# Finding the biaxial strain in the (001) plane that gives AgGaS2 (I-42d) a chosen mean nearest-neighbour distance

Suppose we need the mean nearest-neighbour distance of AgGaS2 (I-42d) to be 2.3544 Å, within 0.0006 Å. We find the biaxial strain in the (001) plane that achieves this by calculating with PBE+D3 in VASP 6.6.1 at one setting after another. The calculations can only be run at the following settings: 0, +1, +2 and +3 %.

At 0 %, the starting point, the calculation yields 2.3501 Å. The result so far is too low. Since stretching a crystal usually moves its atoms apart, the next setting should lie on the side that corrects this, so we ran +2 %, which gave 2.3586 Å. Assuming the result changes linearly through the last two runs, the target lies at about +1.0 %. Using the nearest possible setting, +1 %, we obtain 2.3543 Å. This result meets the target within the tolerance, so we stopped the search at this point.